The goal is a minimum direct gap of 0.40 eV for Ga3InSe3S (P3m1), with a tolerance of 0.02 eV. We vary the biaxial strain in the (0001) plane and calculate each case with PBE+D3(BJ) in VASP. The available settings are limited to 0, +0.75, +1.5 and +2.25 %. Other settings cannot be computed.

Our first run is at 0 %. It yields 0.68 eV.

The first setting tried was the outermost one available. The value it produced was too high. Only one direction is left open. The next run uses +1.5 % and returns 0.40 eV. We are now within the tolerance, and the search is complete.